### Finding a crystal of the required minimum direct gap among crystals that contain aluminium

Which of these 10 crystals that contain aluminium comes to a minimum direct gap of 4.9 eV within 0.1 eV? Candidates are taken one at a time, with HSE06@PBE calculations in GPAW. Before these calculations, all structures were relaxed with PBEsol. The mean atomic mass of every candidate is already known and is listed below.

```
candidate   structure  mean atomic mass (u)
AlGa5As4P2         R3                    61
LaAl2BiO6       I-42m                    50
AlGaS3           R-3c                    39
AlInAs2          P3m1                    73
Ta3Al3N8           Pm                    53
Al2GaSb2P          Cm                    66
Al5Sb4As          I-4                    70
Al7GaN8          P3m1                    23
Al2InAs2P          Cm                    58
YAlO3            P3m1                    33
```

As a guide: in earlier results for crystals that contain aluminium, a higher mean atomic mass usually came with a smaller minimum direct gap. A first run on Al2InAs2P returns a minimum direct gap of 2.0 eV. That is too low, so a crystal with a lower mean atomic mass is next: Al7GaN8, whose mean atomic mass is 23 u. It gives 4.9 eV. That matches the target of 4.9 eV. Search closed after two runs.